### Screening of crystals of three elements for a given band gap

We screen 12 crystals of three elements for a band gap of 0.76 eV, with a tolerance of 0.06 eV. Each calculation uses PBEsol in VASP and treats a single candidate. The geometries come from an earlier relaxation with rev-vdW-DF2. The following table gives the known mean atomic mass for all candidates.

```
candidate          mean atomic mass (u)
WPCl (P-6m2)                       83.4
ZnPb2I6 (P3m1)                    137.9
HgPb2I6 (P3m1)                    152.9
WMoSe4 (Pmmn)                      99.3
Al2Ge2S5 (P-3m1)                   39.9
NbMoSe4 (P-6m2)                    84.1
In2SbBr (P-6m2)                   107.8
CdPb2I6 (P3m1)                    143.1
Mo2Te3Se (P2_1/m)                 108.9
WSbCl (P-6m2)                     113.7
WMoTe4 (P-6m2)                    131.7
Mo4Te7Se (P3m1)                   113.0
```

The choice of candidates follows a trend in earlier results for crystals of three elements. There, a higher mean atomic mass mostly comes with a larger band gap.

Our first candidate, HgPb2I6, yields 1.23 eV. The value lies above the target, so we move to a lower mean atomic mass. ZnPb2I6 has 137.9 u and gives 1.41 eV. The result for ZnPb2I6 moved away from the target, against the rule of thumb. The mean atomic mass is therefore not the only factor. The search continues. Since the value is above the target, we try In2SbBr, with a lower mean atomic mass of 107.8 u. This gives 0.00 eV. The last two results define a straight line. It meets the target at a mean atomic mass of roughly 124.0 u. We take WMoTe4 (131.7 u), the nearest candidate left, and obtain 0.73 eV. The target, 0.76 eV, is thus met by this crystal. In total the search took four runs.